Selecting crystals of four elements by effective electron mass

Which of 12 crystals of four elements has an effective electron mass of 0.643 mₑ, within 0.030 mₑ? The effective electron mass is calculated with PBEsol in VASP 6.6.1, one candidate at a time. Earlier calculations already provide the minimum direct gap for each candidate. These values are:

```
candidate            minimum direct gap (eV)
NaLuCo4O8 (F-43m)                       0.83
Al2Ga3InN6 (P31m)                       2.09
Mg2Zn2SeS3 (R3m)                        1.75
MgZnHF3 (Cmcm)                          5.16
Mg7CdTe2S6 (P3m1)                       0.70
MgHgTeSe (Pmm2)                         0.42
Cs2Rb2Br2O (I4/mmm)                     0.34
K2CaC2O6 (R-3m)                         4.40
AlGa5In2N8 (Cm)                         1.15
BaCdC2O6 (R-3m)                         2.75
Sr2BiSbO6 (C2/m)                        2.70
La2I2NCl (P-4m2)                        1.41
```

Earlier results for crystals of four elements show that those with a larger minimum direct gap mostly have a larger effective electron mass. This guides the choice of candidates.

The first candidate is MgZnHF3, with an effective electron mass of 0.920 mₑ. That is too high, so a crystal with a smaller minimum direct gap comes next: K2CaC2O6, with a minimum direct gap of 4.40 eV. It gives 0.919 mₑ. To bring the value down, Sr2BiSbO6 is chosen for its smaller minimum direct gap of 2.70 eV. It yields 0.444 mₑ. Too low. Next is BaCdC2O6, whose minimum direct gap is larger at 2.75 eV. Result: 0.644 mₑ. With this result the crystal in question is found, after four runs.